At which pressure does the lattice parameter a of Au (fcc) come to 4.044 Å, within 0.003 Å? Calculations with PBEsol in VASP 6.6.1 give the answer. Keep in mind that runs exist for 0, 2.5, 5 and 7.5 GPa only.

The first run, at 2.5 GPa, gives 4.063 Å. We know that pressure usually shortens the lattice parameters. With the value too high, the next run uses 7.5 GPa and gives 4.030 Å. A straight line through the two latest points meets the target at roughly 5.4 GPa, so the next run is at the nearest available setting, 5 GPa. It yields 4.046 Å. This is within the tolerance, so the search stops here.